Screening crystals that contain europium for a target mean nearest-neighbour distance

To identify which of 15 crystals that contain europium has a mean nearest-neighbour distance of 2.04 Å, within 0.05 Å, candidates are calculated singly with PBEsol in VASP.

Each candidate is listed below with its mean atomic mass, which is already known.

```
candidate            mean atomic mass (u)
EuAu5 (P6/mmm)                     189.47
EuGe2 (CdI2 type)                   99.07
BaEuCoAgAs2 (Pmm2)                 100.99
KEuCu5Pd5 (Cmm2)                    86.74
SrEuVO4 (I4mm)                      50.65
EuZrCl2O2 (P4mm)                    57.68
EuCd2As2 (P-3m1)                   105.32
EuPbTeSe (R3m)                     141.43
EuCd (R-3m)                        132.19
EuB6 (Pm-3m)                        30.97
EuAuSb (P6_3/mmc)                  156.90
CaEuBi (I4/mmm)                    133.67
Ca2Eu2As2O (I4/mmm)                 78.56
EuAg5 (P6/mmm)                     115.22
KEuAu2As2 (P-3m1)                  122.47
```

In earlier results for crystals that contain europium, the mean nearest-neighbour distance is mostly larger when the mean atomic mass is higher. This relation is used to select the next candidate.

The search starts with KEuAu2As2, which gives 2.80 Å. With the result too high, the search turns to a lower mean atomic mass. EuB6, with 30.97 u, gives 1.85 Å. A straight line through the last two results puts the target at a mean atomic mass of about 49.27 u. Of the remaining candidates, SrEuVO4 comes nearest (50.65 u) and gives 2.07 Å. This matches the target within the tolerance, so this crystal is the one sought.